# Search among crystals of three elements for a given effective hole mass

The task is to find, among 10 crystals of three elements, one with an effective hole mass of 0.6 mₑ within 0.1 mₑ. Candidates are calculated one by one with r2SCAN+D4 in VASP. Structural relaxation preceded these calculations and used PBE.

The following table lists the band gap for every candidate, taken from earlier calculations.

| candidate | band gap (eV) |
|---|---|
| AlB3N4 (P3m1) | 4.121 |
| Sr3Se2S (P-6m2) | 2.581 |
| Ba3Se2S (P-6m2) | 2.406 |
| Cd2SeS (R3m) | 1.062 |
| Mg3Se2S (P-6m2) | 2.370 |
| Al3GaP4 (P-43m) | 1.973 |
| MgZn6O7 (Imm2) | 1.326 |
| GaInP2 (Cm) | 1.153 |
| GaInP2 (R3m) | 1.020 |
| Li3AsO4 (Pmn2_1) | 4.782 |

Earlier results for crystals of three elements show that those with a larger band gap mostly have a larger effective hole mass. This guides the choice among the candidates.

First comes Ba3Se2S. Its effective hole mass is 1.0 mₑ.

The value is too high. With a smaller band gap of 1.973 eV, Al3GaP4 is next and gives 0.3 mₑ.

A linear estimate from the last two results points to a band gap of about 2.159 eV. The closest remaining candidate is Mg3Se2S, at 2.370 eV, which gives 0.6 mₑ.

The result lies within the tolerance, so this crystal is the one sought. The search took three runs.